The target is a volume per atom of 7.335 Å³ for GaB2N3 (Imm2), within 0.020 Å³, and the variable to adjust is the biaxial strain in the (001) plane. Each run was a calculation with PET-OMAD-S in UPET. Because the available runs cover just -1.6, -0.8, 0, +0.8 and +1.6 %, the question can only be answered to the resolution of these settings.

At +1.6 %, the first calculation gives 7.559 Å³.

It is known that stretching a crystal usually gives it more volume. As the result up to this point was too high, this pointed towards +0.8 %, which gave 7.483 Å³.

A linear estimate based on the last two runs gives about −0.76 %. The nearest available setting is −0.8 %, and there the result is 7.324 Å³.

The result is within the tolerance of the target, so the search finished after three runs.

The runs are set out below in the order they were done.

```
strain (%)  volume per atom (Å³)
1.6                        7.559
0.8                        7.483
−0.8                       7.324
```